The aim is to find the pressure that gives Ge9Sn (Imm2) a volume per atom of 22.2 Å³, to within 0.1 Å³. We run calculations with PBEsol in GPAW to find it. The runs are limited to 0, 2, 4 and 6 GPa.

The first run is at 0 GPa. It gives 24.0 Å³. It is known that pressure lowers the volume per atom. The current value is too high, so the next setting was 4 GPa. This run gave 22.7 Å³. A straight line through the last two runs reaches the target at about 5.5 GPa. The nearest setting we can use is 6 GPa. It gives 22.2 Å³. That is close enough to the target of 22.2 Å³. The search stops here.